The strain along [100] under uniaxial stress required for a chosen minimum direct gap in GeSnO4 (Pmn2_1)

At which strain along [100] under uniaxial stress does the minimum direct gap of GeSnO4 (Pmn2_1) come to 2.71 eV, to within 0.02 eV? We answer this question with GLLB-SC calculations in GPAW. The crystal structures used here had previously been relaxed with PBEsol. Calculations are available only at the following settings: 0, +1.5, +3 and +4.5 %.

The first run, at 0 %, gives 2.92 eV.

The first run was made at the extreme setting, and the value obtained is too high. Only settings on one side remain, so +3 % is taken next. It gives 2.70 eV. At +3 % we obtain 2.70 eV, which is within the required tolerance of the target. This concludes the search after two runs.